At what biaxial strain in the (0001) plane does the minimum direct gap of Cd4TeSe2S (P3m1) come to 0.44 eV, within a tolerance of 0.01 eV? This is settled by calculations at the r2SCAN level in GPAW 26.7.0. Calculations are, however, available only at -1, -0.5, 0, +0.5 and +1 %, so the answer must be drawn from these settings alone.

The calculation at −0.5 % returns 0.48 eV. As the value is above the target and the direction is not yet known, a second point is taken at +0.5 %, giving 0.54 eV.

A straight line through the last two runs reaches the target at about −1.17 %. The nearest available setting is −1 %, which gives 0.45 eV. As this is within the tolerance of the target, the search is complete, having required three runs in all.